This page records a search for the pressure that brings the band gap of Sr2ZrHfO6 (P4/mmm) to 3.387 eV (tolerance 0.004 eV), using PBEsol as implemented in SIESTA. Runs can be carried out at 0, 2, 4, 6 and 8 GPa and at no other settings.

A first calculation at 0 GPa gives a value of 3.344 eV. With the first run at the outermost setting and its value too low, only settings on the opposite side are left to consider. The next run, at 2 GPa, gives 3.368 eV.

A straight line through the last two runs reaches the target at about 3.6 GPa. The nearest available setting, 4 GPa, gives 3.390 eV. The tolerance is satisfied with this run, which concludes the search after three runs.